Aim: among 12 crystals of space group P6_3mc, find one with a minimum optical phonon frequency of 207.9 cm⁻¹, within 4.0 cm⁻¹. Candidates are calculated one by one with PBE in VASP. The table lists the volume per atom for each candidate, taken from earlier calculations.

```
candidate  volume per atom (Å³)
ZnHgS2                   23.409
Hg2SeS                   28.912
CdHBrO                   17.477
SiC3                      8.195
HgS                      27.022
Cd2SeS                   27.929
GeSiC2                   11.328
K6ZnTe4                  40.241
Zn2SeS                   21.865
NbInC2                   15.729
SiGe                     21.929
CaHClO                   16.444
```

In earlier results for crystals of space group P6_3mc, the minimum optical phonon frequency was mostly lower where the volume per atom was larger. This rule, limited to crystals of space group P6_3mc, informs the selection.

The search starts with Hg2SeS, whose minimum optical phonon frequency comes out at 18.2 cm⁻¹. Since the value is too low, SiC3 is chosen for its smaller volume per atom of 8.195 Å³. Its result is 205.6 cm⁻¹. Having found the crystal that meets the target, the search stops after two runs.